Share of Hf replaced by Zr as a control on the electron affinity of Hf3SeS5 (single layer)

This exercise finds the share of Hf replaced by Zr giving Hf3SeS5 (single layer) an electron affinity of 5.194 eV, within 0.008 eV. All runs are PBE calculations in VASP. The crystal structures were relaxed with PBEsol before these calculations. The calculations can be set up for the following settings and no others: 0, 33.3, 66.7 and 100 %.

A first run at 33.3 % returns 5.142 eV.

Since the value is too low and the direction is unknown, we try 66.7 %. This gives 5.194 eV. The value is close enough to the target, so the search ends after two runs.